**Search over biaxial strain in the (110) plane for a target minimum direct gap in AgGaS2 (I-42d)**

Calculations with GLLB-SC in GPAW determine at which biaxial strain in the (110) plane the minimum direct gap of AgGaS2 (I-42d) comes to 2.382 eV within 0.007 eV. The geometries stem from an earlier relaxation at the HSE06 level. The available settings are limited to -1.6, -0.8, 0, +0.8 and +1.6 %.

The search begins at 0 %, which gives 2.308 eV. Since one run alone does not reveal the direction and the value is too low, we try +0.8 % next and obtain 2.272 eV. The last two runs define a straight line that meets the target at about -1.64 %. We therefore calculate at -1.6 %, the nearest option, which gives 2.380 eV. This satisfies the tolerance, and the search concludes.